Finding the share of C replaced by Si that gives C (diamond) a chosen mean nearest-neighbour distance

The question is which share of C replaced by Si gives C (diamond) a mean nearest-neighbour distance of 2.336 Å, with a tolerance of 0.040 Å. Runs with r2SCAN in the unnamed plane-wave code settle it. We can run the calculation only at 0, 25, 50, 87.5 and 100 %.

At 87.5 %, the starting point, the calculation yields 2.131 Å. The result lies below the target. Since a single run does not show the direction, we try 100 % next and obtain 2.357 Å. With 2.357 Å at 100 %, we reach the target. The search takes two runs in all.